The question was at which share of Y replaced by Sc the formation energy of Y2Si3N4O3 (P-42_1m) reached -2.14 eV/atom, within 0.01 eV/atom. We answered it with PBEsol calculations in VASP. We could run the calculations at 0, 25, 50, 75 and 100 % and at no other settings.

First we tried 75 %. That gave -2.11 eV/atom.

This was too high. With one run only, the direction was unknown. A run at 100 % gave -2.07 eV/atom.

A linear estimate put the target at about 56 %. The next run used 50 %, the nearest setting. Result: -2.14 eV/atom.

This lay within the tolerance of the target, so we stopped.